We want to find, among 14 crystals of space group R-3m that contain oxygen, one with a band gap of 1.18 eV, give or take 0.20 eV. Candidates are calculated one after another with mBJ in VASP 6.6.1. The geometries used here come from an earlier relaxation with PBEsol.

We already have the mean atomic mass for all the candidates. It is given in the table below.

| candidate | mean atomic mass (u) |
|---|---|
| Mg6ZnO7 | 23.1 |
| MgZn4Cd3O8 | 46.9 |
| Zn2Al3GaO8 | 29.2 |
| LiCoO2 | 24.5 |
| NaInO2 | 42.5 |
| Cu2O | 47.7 |
| RbNaI2O8 | 40.9 |
| KYO2 | 40.0 |
| LiInO2 | 38.4 |
| Mg5Zn2O7 | 26.0 |
| RhAgO2 | 60.7 |
| ZnCdO2 | 52.4 |
| Mg2ZnCdO4 | 36.3 |
| GaInO2 | 54.1 |

For crystals of space group R-3m that contain oxygen, previous results suggest that the band gap is usually smaller when the mean atomic mass is higher. This steers the search.

For Mg2ZnCdO4, the first candidate, the calculated band gap is 3.42 eV.

This is above the target, so we move to a crystal with a higher mean atomic mass, namely ZnCdO2 (52.4 u), which gives 1.81 eV.

From a straight line through the last two results, the mean atomic mass we want is about 58.7 u. The nearest remaining candidate is RhAgO2 (60.7 u), giving 1.05 eV.

The result meets the target of 1.18 eV, so this is the crystal we wanted.